Using PBE in the unnamed plane-wave code, we looked for the biaxial strain in the (001) plane at which the minimum direct gap of Zn3TeS2 (I-4m2) equals 0.90 eV to within 0.01 eV. Runs are only possible at the following settings: -4.5, -3, -1.5 and 0 %.

The first run, at 0 %, gives 1.07 eV.

The first run used the setting at the very end of the range, and its result came out too high. That leaves only the settings on one side of it, so the next run used -3 %, which gave 0.97 eV.

Drawing a straight line through the last two results puts the target near -5.1 %, so we run at -4.5 %, the closest setting available, and get 0.90 eV.

That is close enough to the target of 0.90 eV, and no further runs are needed.